InP (zinc blende): volume per atom against share of P replaced by As

This search varies the share of P replaced by As for InP (zinc blende). The target is a volume per atom of 25.716 Å³, give or take 0.100 Å³. The calculations use PET-MAD-S 1.6 in UPET. Calculations can be done for 0, 25, 50, 75 and 100 % and for no other setting.

First run: at 50 %, the value is 27.042 Å³. Too high so far. To find the direction, we try 25 %. The result is 26.379 Å³. The value moved toward the target but did not reach it. A run further on, at 0 %, gives 25.717 Å³. The result lies within the tolerance. No further runs are needed.

Here are the runs described above, listed in the order made.

```
share replaced (%),volume per atom (Å³)
50,27.042
25,26.379
0,25.717
```